Which of 10 crystals that contain gallium has a minimum direct gap of 0.50 eV, within 0.10 eV? We calculate the minimum direct gap one candidate at a time with revPBE in Quantum ESPRESSO. The calculations start from structures already relaxed with PBEsol. For each candidate, the mean atomic mass is already known:

| candidate | structure | mean atomic mass (u) |
|---|---|---|
| AlGaO3 | P2_1 | 28.9 |
| Al2GaAs2P | P3m1 | 50.8 |
| AlGaB2N4 | P3m1 | 21.8 |
| ScGaO3 | C2/m | 32.5 |
| AlGaAu6F12 | R-3m | 75.3 |
| Ga2O3 | R-3c | 37.5 |
| AlGaIn2P4 | Cm | 56.3 |
| AlGaAg6F12 | R-3m | 48.6 |
| Al4GaIn3O12 | R3 | 35.7 |
| Al2GaInO6 | R3 | 33.5 |

For crystals that contain gallium, earlier results link a higher mean atomic mass mostly to a smaller minimum direct gap. We pick candidates with this in mind. The first candidate is Al2GaAs2P, and its minimum direct gap comes out as 1.53 eV. The value lies above the target, so the next candidate has a higher mean atomic mass: AlGaIn2P4 at 56.3 u, giving 1.22 eV. Fitting a straight line to the last two results places the target at a mean atomic mass of about 69.1 u. AlGaAu6F12, at 75.3 u, is the closest of those left, and its result is 0.17 eV. After three runs, the search stops short of the target of 0.50 eV. Together, the rule and the results place the mean atomic mass between 56.3 u and 75.3 u, but no untried candidate lies in that interval. AlGaAu6F12 comes closest, at 0.17 eV.